This search seeks the biaxial strain in the (001) plane for which the density of Sc5AlInN7 (Cm) equals 4.978 g/cm³ within 0.009 g/cm³. All runs are PET-OMat-S calculations in UPET. Only the settings -2.4, -1.6, -0.8 and 0 % are available for calculation.

Starting at 0 %, the result is 4.860 g/cm³. The last result was too low. The relevant physical fact is that stretching a crystal usually lowers its density. Accordingly, -0.8 % was chosen next. This run gave 4.919 g/cm³. A linear estimate gives about -1.60 %. The nearest setting that can be used is -1.6 %. It gives 4.978 g/cm³. This is within the tolerance. The search is complete.

Every run described above appears in the table below, listed in the order it was made.

\begin{tabular}{lr}
\hline
strain (\%) & density (g/cm³) \\
\hline
0 & 4.860 \\
-0.8 & 4.919 \\
-1.6 & 4.978 \\
\hline
\end{tabular}